We search 11 crystals that contain yttrium for one with an effective hole mass of 0.467 mₑ, within 0.040 mₑ. Each candidate is calculated separately with WC in FLEUR MaX-R8.1. Geometries were taken from an earlier relaxation with PBEsol. We already have the minimum direct gap of every candidate from earlier calculations. The table shows them.

| candidate | structure | minimum direct gap (eV) |
|---|---|---|
| Y2GaN3 | I4/mmm | 0.7 |
| La2YScO6 | P3m1 | 3.3 |
| YSc2GaN4 | Pmmm | 0.5 |
| YScGa2N4 | R-3m | 1.8 |
| YIn2N3 | Immm | 0.6 |
| YScAl2N4 | P4/mmm | 0.4 |
| YGaN2 | P-4m2 | 1.7 |
| KYS2 | R-3m | 2.9 |
| YSc2InN4 | R-3m | 1.5 |
| YSc2Al2N5 | R-3m | 1.3 |
| LuYO3 | P3m1 | 4.3 |

In crystals that contain yttrium, a larger effective hole mass mostly goes with a larger minimum direct gap, according to earlier results. This guides the search.

We calculate YScAl2N4 first and get 0.274 mₑ. Below target. Y2GaN3 has a larger minimum direct gap, 0.7 eV, and gives 0.361 mₑ. The linear estimate is a minimum direct gap of about 1.1 eV. The closest remaining candidate is YSc2Al2N5, at 1.3 eV, which gives 0.442 mₑ. The result meets the target of 0.467 mₑ, so this is our crystal.